To find a crystal among 12 crystals that contain tellurium with a bulk modulus of 52.6 GPa (within 1.0 GPa), candidates were calculated one after another at the r2SCAN+D3(BJ)-ATM level using the unnamed plane-wave code.

The following table collects the mean nearest-neighbour distances of the candidates, which are known from earlier calculations.

| candidate | structure | mean nearest-neighbour distance (Å) |
|---|---|---|
| Hg2TeSe | P-4m2 | 2.7234 |
| HgTe | zinc blende | 2.8329 |
| MoTeSe | R3m | 2.5986 |
| Mo4Te3Se5 | Pm | 2.5751 |
| GaTe | P6_3/mmc | 2.5465 |
| In2TeS | P3m1 | 2.6891 |
| Ga3InTeSe3 | P3m1 | 2.5281 |
| Hg4TeSe3 | P-43m | 2.6959 |
| In4TeSeS2 | P3m1 | 2.6383 |
| La3Te2S | I4/mmm | 2.9882 |
| MgTe | rock salt | 2.9578 |
| Ga3InTe2Se2 | P3m1 | 2.5597 |

In earlier results for crystals that contain tellurium, crystals with a larger mean nearest-neighbour distance mostly had a higher bulk modulus as well, which guides the selection here.

We began with Ga3InTeSe3, whose bulk modulus comes out as 26.8 GPa. Since the result falls short of the target, we moved to a larger mean nearest-neighbour distance and calculated HgTe (2.8329 Å), obtaining 42.2 GPa. The value lies below the target, and the next candidate, MgTe, has a larger mean nearest-neighbour distance of 2.9578 Å. It yields 52.0 GPa. Since this lies within the tolerance, this crystal is the one that was looked for, and three runs were needed in all.